### Searching films that contain silicon for a target work function

We searched 10 films that contain silicon for a work function of 4.13 eV within 0.03 eV, calculating one candidate at a time with PBE in VASP 6.6.1.

The table lists the mean nearest-neighbour distance of each candidate, taken from earlier calculations.

```
candidate        crystal structure                    film  mean nearest-neighbour distance (Å)
CoNiSi(100)                 Pmn2_1                   3.7 Å                               2.3402
CoNiSiGe(010)               P2_1/m                   6.5 Å                               2.2515
SiC(010)                        Cm                   8.4 Å                               1.7201
CoNi2Si6(100)               I4/mmm                   5.7 Å                               2.3204
PtSi(010)                     Pnma                   5.5 Å                               2.3973
Ti2Ni2SiGe(100)             Pmn2_1                   3.7 Å                               2.3826
Al2Si(10-10)             CdI2 type                   7.4 Å                               2.6827
ZrTa2Si6(001)                 C222                  20.1 Å                               2.6046
CoRuSi2(100)                     –  9 Å, Ru at the surface                               2.3166
VCoSi(010)                    Pnma                   7.1 Å                               2.3021
```

For films that contain silicon, earlier results mostly pair a larger mean nearest-neighbour distance with a smaller work function, and this guides the search. The first candidate is CoNiSi(100), with a work function of 4.70 eV. Above the target, hence ZrTa2Si6(001) next, whose mean nearest-neighbour distance of 2.6046 Å is larger. Result: 4.12 eV. This lies close enough to the target of 4.13 eV, which makes this crystal the answer.